Calculations with DD-RSH-CAM in VASP 6.6.1 were run to find the pressure that brings the band gap of Si2GeSn3N8 (Cm) to 2.82 eV, within 0.02 eV. Geometries come from an earlier relaxation with r2SCAN. Only the following settings are available for the runs: 0, 2.5, 5 and 10 GPa.

A first run at 0 GPa results in 2.72 eV. A value that is too low, from a first run at an extreme setting, leaves settings on one side only. Next in line was 5 GPa, which gave 2.93 eV. According to a straight line through the last two runs, about 2.4 GPa should meet the target. The run at 2.5 GPa, the closest setting, gives 2.83 eV. This lies within the tolerance, and the search ends here.